The task is to find the biaxial strain in its plane at which BiSbSe3 (single layer) has a film height of 6.898 Å, within 0.020 Å. Calculations with PBE, run in GPAW 26.7.0, provide the answer. The available runs cover 0, +1.2, +2.4 and +4.8 % and nothing in between.

The first run, at 0 %, gives 6.969 Å. The search began at one boundary of the settings, where the value proved too high. Moving to the only side left, it tries +1.2 % and finds 6.884 Å. With the target reached within the tolerance, no further runs are needed. In total the search took two runs. An interpolation between the runs places exactly 6.898 Å near +1.00 %.